The question addressed was which of 11 crystals of space group Pmmm that contain silicon would have a bulk modulus of 213.78 GPa with a tolerance of 3.00 GPa. Calculations with SevenNet-l3i5 in SevenNet 0.13.0 were performed on one candidate at a time. The following table records the formation energy of the candidates, taken from calculations made earlier.

| candidate | formation energy (eV/atom) |
|---|---|
| Co3Pd3Si2 | -0.31 |
| ZrSiGe2O8 | -2.12 |
| SiGePb2O8 | -1.31 |
| Pd3Pt3Si2 | -0.40 |
| Ni3Pd3Si2 | -0.40 |
| Cu3Pd3Si2 | -0.30 |
| TaW3Si8 | -0.38 |
| Zr2HfSiO8 | -3.02 |
| HfSiGe2O8 | -2.20 |
| Hf2SiGeO8 | -2.70 |
| Pd2Pt2SiGe | -0.59 |

Earlier results for crystals of space group Pmmm that contain silicon showed that those with a higher formation energy mostly had a lower bulk modulus, and this guided the choice of candidates. For SiGePb2O8, the first candidate, the calculated bulk modulus was 150.71 GPa. To raise the result, a candidate with a lower formation energy was selected, namely Zr2HfSiO8 (-3.02 eV/atom). It gave 229.44 GPa. A straight line through the last two results put the target at a formation energy of about -2.68 eV/atom. Of the candidates left, Hf2SiGeO8 came nearest, at -2.70 eV/atom, and it gave 228.53 GPa. To lower the result, a candidate with a higher formation energy was selected, namely ZrSiGe2O8 (-2.12 eV/atom). It gave 212.46 GPa. This crystal matched the target of 213.78 GPa, and the search ended after four runs.